Aim: find the biaxial strain in the (001) plane at which GaCuSeS (Cc) has a band gap of 0.70 eV, within 0.01 eV, using r2SCAN+rVV10 in VASP. Structures come from an earlier relaxation with PBE. Runs are possible only at -0.75, 0, +0.75 and +1.5 %.

The search starts at 0 %, which gives 0.67 eV. That is too low, and one run does not show which way to go, so a second run follows at +1.5 %: 0.61 eV.

A straight line through the two latest runs hits the target at about -0.75 %. At -0.75 %, the nearest available setting, the result is 0.71 eV. The target, 0.70 eV, is reached within tolerance, so the search ends here after three runs.